Searching crystals that contain indium for a target mean nearest-neighbour distance

Among 9 crystals that contain indium, we want one whose mean nearest-neighbour distance comes to 2.56 Å, within 0.02 Å. Calculations run one candidate at a time with PBE+D3 in SIESTA. Below is the mean atomic mass for all candidates, known before the search starts.

```
candidate,structure,mean atomic mass (u)
Al2GaInSbAs5,Cm,73
Al2GaInP4,R3m,45
LiInO2,I4_1/amd,38
GaIn2As3,Cm,87
InSb,zinc blende,118
In3Sb3Te4SeS4,Cm,95
Ga4In2Sb4AsP,P3m1,92
In2IBrO2,P4mm,78
LuInO3,Pnma,68
```

For crystals that contain indium, earlier calculations suggest that the mean atomic mass and the mean nearest-neighbour distance tend to rise together: a higher mean atomic mass mostly means a larger mean nearest-neighbour distance. That guides which candidate to try. To start, we calculate InSb and get 2.86 Å. The value lies above the target, and GaIn2As3, whose mean atomic mass of 87 u is lower, is tried next. The result is 2.56 Å. That fits the target of 2.56 Å, so this crystal is the answer.